# Which of the crystals of space group P4/mmm meets a set longitudinal speed of sound

Which of 12 crystals of space group P4/mmm has a longitudinal speed of sound of 6.347 km/s, within 0.100 km/s? We calculate the longitudinal speed of sound one candidate at a time with HSE06 in the unnamed code.

For each candidate, the mean nearest-neighbour distance from earlier calculations is as follows.

| candidate | mean nearest-neighbour distance (Å) |
|---|---|
| Al4GaCo5 | 2.4363 |
| NbAl5Ni4 | 2.5128 |
| TaW2Mo3 | 2.7326 |
| Y3Zn2Pd | 3.0599 |
| GaNi5P | 2.2949 |
| TiAl5Co | 2.5071 |
| TiAl5Ir | 2.5809 |
| Y3Zn2Cu | 3.0627 |
| NbAl5Co4 | 2.4752 |
| In2Rh | 2.7393 |
| Ti2NiW | 2.6685 |
| NbMoSi4 | 2.6151 |

For crystals of space group P4/mmm, earlier results mostly pair a larger mean nearest-neighbour distance with a lower longitudinal speed of sound. Candidates are picked with this in mind.

1. First up is TiAl5Co: 7.771 km/s.
2. Too high. Moving to a larger mean nearest-neighbour distance, we try TaW2Mo3 (2.7326 Å) and get 5.717 km/s.
3. A linear estimate based on the last two results gives a mean nearest-neighbour distance of about 2.6634 Å. Of the remaining crystals, Ti2NiW is closest at 2.6685 Å, and its result is 5.218 km/s.
4. The result of Ti2NiW moved away from the target, against the rule of thumb, so mean nearest-neighbour distance is not all that counts. The search continues. Since the result falls short, the next pick has a smaller mean nearest-neighbour distance: NbAl5Ni4 at 2.5128 Å, yielding 6.752 km/s.
5. The linear estimate from the last two results is a mean nearest-neighbour distance of about 2.5539 Å. TiAl5Ir, with 2.5809 Å, is nearest among those left and gives 6.370 km/s.

The search is therefore over: this crystal meets 6.347 km/s.